HSE06 calculations in VASP 6.6.1, one candidate at a time, are used to find which of 14 crystals that contain sulfur reaches a density of 3.84 g/cm³ within 0.20 g/cm³. The mean atomic mass, already known, is listed for each candidate:

| candidate | structure | mean atomic mass (u) |
|---|---|---|
| ZnHg3TeSe2S | Amm2 | 123 |
| Au2HgSiTe3S | Cm | 130 |
| Cu3AgSb4S8 | Pm | 65 |
| MgCd2S3 | Immm | 58 |
| Al4CSN2 | I-42m | 23 |
| ScAg2AsS4 | P2/m | 58 |
| Ga2S3 | Cc | 47 |
| ZrS | NiAs type | 62 |
| LaAlS3 | R-3c | 52 |
| Zn5HgSe2S4 | P3m1 | 68 |
| CuSbS2 | Pnma | 62 |
| ZnBeGaCuS4 | I-4 | 42 |
| BeS | P4_2/mnm | 21 |
| Mn5HgSe2S4 | P3m1 | 63 |

Earlier results show that crystals that contain sulfur with a higher mean atomic mass mostly have a higher density. The selection follows this trend.

For Au2HgSiTe3S, the first candidate, the density is 7.49 g/cm³.

This is too high, so a crystal with a lower mean atomic mass follows: LaAlS3 (52 u), giving 4.29 g/cm³.

The linear estimate is a mean atomic mass of about 41 u. ZnBeGaCuS4, whose mean atomic mass is 42 u, comes nearest and gives 3.91 g/cm³.

This crystal fulfils the requirement, and the search is complete after three runs.